# Finding the strain along [110] under uniaxial stress at which Hf2TiSiO8 (I-4m2) has a desired volume per atom

Using CP2K 2026.2 with optB88-vdW, we searched for the strain along [110] under uniaxial stress that brought the volume per atom of Hf2TiSiO8 (I-4m2) to 11.42 Å³, within a tolerance of 0.01 Å³. Only the settings -2.4, -1.2, 0, +1.2 and +2.4 % were available for the calculations.

We started at 0 % and obtained 11.45 Å³. The result was too high, so the next setting was taken on the side indicated by the relation that stretching a crystal usually gives it more volume. −1.2 % was then calculated, giving 11.41 Å³. This met the target of 11.42 Å³ within the tolerance, completing the search after two runs.